**Crystals of two elements screened for a given formation energy**

Calculations with PBE+D3(BJ) in the unnamed code were run one candidate at a time to find which of 9 crystals of two elements had a formation energy of −0.415 eV/atom, within 0.090 eV/atom.

Before the search, the mean atomic mass of every candidate was already known. The values are listed here.

```
candidate    structure  mean atomic mass (u)
SrO        zinc blende                 51.81
RuAl         CsCl type                 64.03
NiAl         CsCl type                 42.84
SnS               Cmcm                 75.38
CsH          rock salt                 66.96
BaO          CsCl type                 76.66
KF           CsCl type                 29.05
MoPt2             Immm                162.04
CaO          CsCl type                 28.04
```

Among crystals of two elements, earlier results indicated that the formation energy was mostly higher where the mean atomic mass was higher. The search was guided by this.

The calculation for the first candidate, SrO, gave −2.662 eV/atom. With the result too low, we chose BaO, whose mean atomic mass of 76.66 u was higher. Its calculation gave −2.356 eV/atom. That was too low, so a crystal with a higher mean atomic mass came next: MoPt2, whose mean atomic mass was 162.04 u. It gave −0.388 eV/atom. This was the crystal we had been looking for, and the search ended there.